Finding the biaxial strain in the (100) plane that gives RhIrO4 (Cmmm) the volume per atom I want

The aim is to locate the biaxial strain in the (100) plane for which the volume per atom of RhIrO4 (Cmmm) comes to 10.691 Å³ within 0.030 Å³, using PET-MAD-S 1.6 in UPET 0.3.1. We can run the calculation at -2, -1, 0, +1 and +2 % and at no other setting.

Starting at −2 %, the calculation yields 10.203 Å³. At this point the result is too low. We know that stretching a crystal usually gives it more volume, so the search moves to 0 %, and that run gives 10.526 Å³. Drawing a straight line through the two most recent points puts the target near +1.0 %, so the next run is at +1 %, the closest setting available, and it yields 10.687 Å³. That falls within the tolerance, so no further runs are needed.